**CaCd2P2 (P-3m1): steering its maximum zone-centre phonon frequency without LO shift with the pressure**

We look for the pressure that gives CaCd2P2 (P-3m1) a maximum zone-centre phonon frequency without LO shift of 257 cm⁻¹, within 1 cm⁻¹, using PBEsol calculations in VASP 6.6.1. The available runs cover 0, 1.5, 3 and 6 GPa and nothing in between.

The first run, at 0 GPa, gives 254 cm⁻¹. The search began at one boundary of the settings, where the value proved too low. Moving to the only side left, it tries 3 GPa and finds 270 cm⁻¹.

One result at 0 GPa lies on one side of the target and one at 3 GPa on the other, so we run at 1.5 GPa in between and obtain 261 cm⁻¹. The result for 0 GPa and the result for 1.5 GPa lie on either side of 257 cm⁻¹, and these two settings are neighbours, so nothing in between is available. Neither value is within the tolerance. The closest is 254 cm⁻¹, obtained with 0 GPa, and a straight line between the two results reaches the target at about 0.6 GPa.